Using PBEsol in Quantum ESPRESSO 7.5, we look for the biaxial strain in the (0001) plane at which the mean nearest-neighbour distance of La2SO2 (P-3m1) comes to 2.473 Å, with a tolerance of 0.004 Å. For this question, the available settings are 0, +1.5, +3 and +4.5 %, and we cannot compute any values in between.

The first run, at 0 %, gives 2.523 Å.

I start at one end of the range, and the result is too high. This leaves settings on one side only. With +1.5 %, the value becomes 2.502 Å.

The last two runs suggest, by a straight line, that the target lies at about +3.6 %. We therefore run at +3 %, the closest available choice, and get 2.481 Å.

We keep the direction of the last step and go further, to +4.5 %, where we get 2.460 Å.

The search ends here without a setting that works. Between +3 % and +4.5 % the result crosses 2.473 Å, but both values fall outside the tolerance. Of the two, +3 % comes closest with 2.481 Å. A straight line between them hits the target at roughly +3.6 %.